Search among crystals of space group I-42m that contain oxygen for a target band gap

This search covers 14 crystals of space group I-42m that contain oxygen. The target is a band gap of 1.294 eV, within 0.080 eV, calculated with LDA in CP2K 2026.2 for one candidate at a time. Values of formation energy from prior calculations are available for all candidates:

```
candidate  formation energy (eV/atom)
LaYSc2O6                       −3.793
ScTi2AgO6                      −2.901
TiAl2PbO6                      −2.681
KLaSn2O6                       −2.325
LaTi2O6                        −3.214
Ti2InAgO6                      −2.372
RbLaSn2O6                      −2.280
KTl2AsO4                       −1.304
AlCd2AgO4                      −1.566
KLaTi2O6                       −3.385
YTi2AgO6                       −3.001
Al2SnPbO6                      −2.254
LaSn2O6                        −2.008
Zn2AlAgO4                      −1.822
```

Earlier results for crystals of space group I-42m that contain oxygen show that those with a higher formation energy mostly have a smaller band gap. This guides the choice of candidates.

Starting with LaSn2O6, the result is 0.000 eV. This is too low, so a crystal with a lower formation energy is taken next: YTi2AgO6, whose formation energy is −3.001 eV/atom. It gives 1.297 eV. This crystal fulfils the requirement. No further candidates are examined.